Crystals of space group Pmmn that contain carbon: search by density of states near the Fermi level

We search 8 crystals of space group Pmmn that contain carbon for one with a density of states near the Fermi level of 0.29 states/eV per atom, within 0.01 states/eV per atom, and calculate each candidate in turn with PBEsol in VASP 6.6.1.

Earlier calculations give the mean nearest-neighbour distance for every candidate, as the following table shows.

| candidate | mean nearest-neighbour distance (Å) |
|---|---|
| Hf2CN | 2.257 |
| Ti2CN | 2.113 |
| ScTaC2 | 2.209 |
| RuC2 | 1.687 |
| Nb2CN | 2.182 |
| TiTaC2 | 2.171 |
| ZrTiC2 | 2.175 |
| HfTiC2 | 2.194 |

Earlier results for crystals of space group Pmmn that contain carbon suggest a rule of thumb. If the mean nearest-neighbour distance is larger, the density of states near the Fermi level is mostly lower, and this steers the search. The first candidate is Hf2CN, and its density of states near the Fermi level comes out as 0.19 states/eV per atom. This is too low, so we move to a crystal with a smaller mean nearest-neighbour distance: Ti2CN, with 2.113 Å. It gives 0.28 states/eV per atom. This is the crystal we look for, and no further candidates are needed.